Calculations with PBEsol in VASP 6.6.1 serve to determine the strain along [110] under uniaxial stress at which ZrN (rock salt) reaches a maximum zone-centre phonon frequency without LO shift of 501 cm⁻¹, within 1 cm⁻¹. The accessible settings are limited to -2.4, -1.6, -0.8 and 0 %, and no intermediate values can be run.

The first run, at -2.4 %, gives 518 cm⁻¹. With the first run at the end of the available range and its result too high, all remaining candidates lie on one side. -1.6 % is tried next and gives 513 cm⁻¹.

Drawing a straight line through the last two results points to about +0.32 %. At 0 %, the nearest setting available, the result is 501 cm⁻¹. The target of 501 cm⁻¹ is met at 0 %, with 501 cm⁻¹, after three runs.